Finding a crystal with a given band gap among films that contain yttrium

Among 10 films that contain yttrium, we looked for a crystal whose band gap came to 4.065 eV, to within 0.100 eV, running PBEsol in GPAW for one candidate at a time.

Here is the mean nearest-neighbour distance for each candidate, as known from earlier calculations.

```
candidate      crystal structure                    film  mean nearest-neighbour distance (Å)
YSi2(11-20)               P6/mmm                  10.2 Å                                 2.56
YCo2Ge2(100)              I4/mmm                   5.9 Å                                 2.41
YAuGe(11-20)              P6_3mc                   8.8 Å                                 2.67
YNbSN2(11-20)              P-6m2                   5.5 Å                                 2.10
Y4InN5(010)                 Immm                   7.3 Å                                 2.34
YRh(110)               CsCl type                   7.2 Å                                 2.86
NaYSO(11-20)                P3m1                   4.2 Å                                 2.16
YTaO4(010)                  P2/c                  10.8 Å                                 1.96
YIn2N3(010)                 Immm                   9.6 Å                                 2.31
YSc2(001)                      –  8 Å, Sc at the surface                                 3.26
```

Earlier results for films that contain yttrium showed that those with a larger mean nearest-neighbour distance mostly had a smaller band gap. We used that to guide the choice. First up was Y4InN5(010). Its band gap was 0.756 eV. It was too low, so we went for a crystal with a smaller mean nearest-neighbour distance. That was YTaO4(010), at 1.96 Å, and it came out at 4.095 eV. That result met the target, and we were done after two runs.